Which of 14 crystals that contain indium has a product of resistivity and mean free path of 13.065 ×10⁻¹⁶ Ω m², within 1.000 ×10⁻¹⁶ Ω m²? The candidates were calculated one at a time with PBEsol in the unnamed code to answer this.

Known from earlier work, the Fermi velocity of each candidate appears in the table below.

```
candidate	structure	mean Fermi velocity (×10⁵ m/s)
TiInN2	P4/mmm	4.48
In2Ir	P4/mmm	8.13
Ti2In	I4/mmm	2.58
InAuPd2	P3m1	5.32
InAg3	I4/mmm	12.66
InAuPdGe	P3m1	8.35
InAuTe2	R3m	4.52
InAg3	P-3m1	10.70
NbIn	I4_1/amd	3.23
InCuAg	half-Heusler	11.79
Hf2InC	R3m	6.19
La2InSi	Amm2	2.29
InBP2	R-3m	9.60
GaInSbN	R3m	5.28
```

For crystals that contain indium, previous results indicate that the product of resistivity and mean free path is mostly smaller when the Fermi velocity is higher, and the search made use of this.

For InAg3 (P-3m1), the first candidate, the calculated product of resistivity and mean free path is 9.576 ×10⁻¹⁶ Ω m².

The value is too low, which points to a crystal with a lower Fermi velocity, and InAuPdGe, whose Fermi velocity is 8.35 ×10⁵ m/s, yields 10.505 ×10⁻¹⁶ Ω m².

Being too low, the result leads to In2Ir, a candidate with a lower Fermi velocity of 8.13 ×10⁵ m/s. Its calculation gives 15.906 ×10⁻¹⁶ Ω m².

After three runs, the search closes without finding the crystal. The rule that guided it, applied to the values obtained, calls for a Fermi velocity from 8.13 ×10⁵ m/s to 8.35 ×10⁵ m/s, but no remaining candidate has a Fermi velocity in that range. The closest value came from InAuPdGe, which gave 10.505 ×10⁻¹⁶ Ω m².